Wanted is the pressure at which the lattice parameter a of FeNiSn2 (P6/mmm) comes to 5.219 Å, give or take 0.008 Å. The answer comes from calculations with PET-OMat-S in UPET. Runs are possible only at 0, 3, 6 and 12 GPa.

The first run is at 0 GPa and gives 5.314 Å. So far the value is too high. It is known that pressure usually shortens the lattice parameters. This points to 3 GPa as the next setting. The result is 5.262 Å. A straight line through the last two runs reaches the target near 5.5 GPa. The nearest available setting is 6 GPa, which gives 5.217 Å. This lies within the tolerance. The search ends after three runs.